**Matching a wanted shear modulus within a set of crystals of space group P-43m that contain tellurium**

Using PBEsol in GPAW, we calculate the shear modulus of 10 crystals of space group P-43m that contain tellurium one by one until a value of 11.0 GPa, within 0.9 GPa, turns up. From earlier calculations, the formation energy of each candidate is already known:

\begin{tabular}{lr}
\hline
candidate & formation energy (eV/atom) \\
\hline
Zn4Te3Se & -0.453 \\
CdHg3Te4 & -0.221 \\
Zn4TeSe3 & -0.585 \\
CaLi3GaTe4 & -0.714 \\
Mg3Ag2Te4 & -0.525 \\
SrLi3GaTe4 & -0.697 \\
RbK3Na4Te4 & -0.897 \\
BaLi3GaTe4 & -0.680 \\
Li3NbTe4 & -0.594 \\
Zn3CdTe4 & -0.388 \\
\hline
\end{tabular}

We choose candidates with one rule in mind: in earlier results for crystals of space group P-43m that contain tellurium, those with a higher formation energy mostly had a higher shear modulus. Candidate one: BaLi3GaTe4. Result: 2.4 GPa. That's too low, so next is a crystal with a higher formation energy: Mg3Ag2Te4, at −0.525 eV/atom. It gives 10.7 GPa. The value is within the tolerance, so the search ends with this crystal after two runs.